### GdScFe4 (F-43m): steering its density with the pressure

For GdScFe4 (F-43m), the goal is a density of 8.48 g/cm³, with a tolerance of 0.03 g/cm³. The setting to vary is the pressure, and each run is a PBEsol calculation in VASP 6.6.1. The available runs cover 0, 3, 6 and 12 GPa and nothing in between.

The first run, at 6 GPa, gives 8.62 g/cm³. So far the result is too high, and pressure raises the density. That points the search toward 0 GPa, where the value becomes 8.29 g/cm³. The last two results, joined by a straight line, suggest about 3.5 GPa. At 3 GPa, the nearest setting on offer, the value is 8.46 g/cm³. This lies close enough to the target to end the search.